## A screen of films with (101) faces by work function

The question here is which of 14 films with (101) faces reaches a work function of 5.351 eV, give or take 0.060 eV. We calculated the work function one candidate at a time, using PBE in the unnamed plane-wave code. We start from the mean nearest-neighbour distances of the candidates, which were calculated before:

```
candidate,crystal structure,film,mean nearest-neighbour distance (Å)
NiPt(101),P4/mmm,4.3 Å,2.5955
ZnPd(101),–,"9 Å, Zn at the surface",2.6284
In2Ag(101),I4/mcm,11.1 Å,2.9215
ZnHgPd2(101),–,"9 Å, Hg at the surface",2.6422
Fe3Ni5Ru2(101),–,"10 Å, Ru at the surface",2.5087
Co2Pt3Rh(101),P4/mmm,7.9 Å,2.5579
CuO(101),P4_2/mmc,5.1 Å,1.8564
Cu3SeO2(101),–,"8 Å, Se at the surface",1.9895
FeNi(101),P4/mmm,8.2 Å,2.4758
TiV4Si3(101),I4/mcm,8.5 Å,2.4594
Zr2Al(101),I4/mcm,12.7 Å,2.8241
Cu3SO2(101),–,"8 Å, S at the surface",1.9639
Mn2Fe3Ni5(101),–,"10 Å, Mn at the surface",2.4788
Sr2Cu6P5(101),I4/mmm,12.2 Å,2.4564
```

For films with (101) faces, a larger mean nearest-neighbour distance usually goes along with a smaller work function, based on earlier results. This helped us choose the next candidate.

First we calculated ZnPd(101): 4.652 eV. The value is below the target, so we picked Sr2Cu6P5(101), which has a smaller mean nearest-neighbour distance (2.4564 Å). Its result is 3.966 eV. With Sr2Cu6P5(101) the value moved the wrong way, even though the rule of thumb said otherwise. The mean nearest-neighbour distance alone does not settle it, so we went on. Since the result is too low, I moved to a crystal with a smaller mean nearest-neighbour distance, namely CuO(101) (1.8564 Å), which gives 5.567 eV. From a straight line through the last two results, the target lies at a mean nearest-neighbour distance of about 1.9373 Å. The nearest candidate left is Cu3SO2(101), with 1.9639 Å, giving 5.344 eV. Since this is within the tolerance of the target, we can stop here.